Which of 10 crystals of three elements has a volume per atom of 11.8 Å³, within 0.4 Å³? The volume per atom is calculated for one candidate at a time with SevenNet-0 in SevenNet 0.13.0.

The candidates are listed below together with their mean atomic mass, which does not need to be calculated.

| candidate | mean atomic mass (u) |
|---|---|
| RbSrAu10 (P6/mmm) | 179 |
| LiCrO2 (C2/m) | 23 |
| ScIn3O6 (R32) | 49 |
| Ca2TaN3 (C2/m) | 51 |
| Cr2PtW (Ama2) | 121 |
| YAlN2 (C2/m) | 36 |
| RbHgF3 (cubic perovskite) | 69 |
| PdPt3Si4 (Pm) | 100 |
| Zn2SeS (R-3m) | 60 |
| CsTaTe3 (P6_3/mmc) | 139 |

Earlier results for crystals of three elements show that those with a higher mean atomic mass mostly have a larger volume per atom. The next candidate is chosen with this in mind.

1. Starting with Zn2SeS, the calculated volume per atom is 18.0 Å³.
2. Because the value is too high, the search turns to LiCrO2, which has a lower mean atomic mass (23 u). The calculation gives 9.2 Å³.
3. The last two results, joined by a straight line, meet the target at a mean atomic mass of about 34 u. Of the remaining crystals, YAlN2 (36 u) is closest. It gives 12.0 Å³.

That meets the target of 11.8 Å³ within the tolerance, and the search stops after three runs.